For Ti (P6/mmm), the aim is a uniaxial stress of -2.20 GPa, within 0.30 GPa. The question is what strain along [0001] under uniaxial stress gets there, and MEAM calculations in LAMMPS answer it. Not every setting is open to calculation. Runs can be carried out at -1.5, -0.75, +0.75 and +1.5 % only.

The search opens at -0.75 %, with a result of -1.38 GPa. The result so far is too high, and physics points the way: more stretching needs more tensile stress. Moving accordingly to -1.5 % gives -2.83 GPa. Here the search comes up empty. Results for the neighbouring settings -1.5 % and -0.75 % enclose the target of -2.20 GPa, but both miss the tolerance. Closest is -1.5 %, at -2.83 GPa, and a straight line between the two results meets the target near -1.17 %.